We seek the biaxial strain in the (0001) plane at which TiSiC2 (R3m) has a minimum direct gap of 1.39 eV (tolerance 0.01 eV). The minimum direct gap is calculated with PBEsol, using VASP. Only -2, -1, 0, +1 and +2 % may be used as settings for the runs.

At −1 % the result is 1.34 eV. Since the result falls short of the target and one run gives no direction, we next try 0 % and obtain 1.36 eV. Right direction, but not far enough. The next run, at +2 %, gives 1.41 eV. A linear estimate from the last two runs puts the target near +1.2 %. We take the closest setting, +1 %, and obtain 1.39 eV. This falls within the tolerance, which ends the search.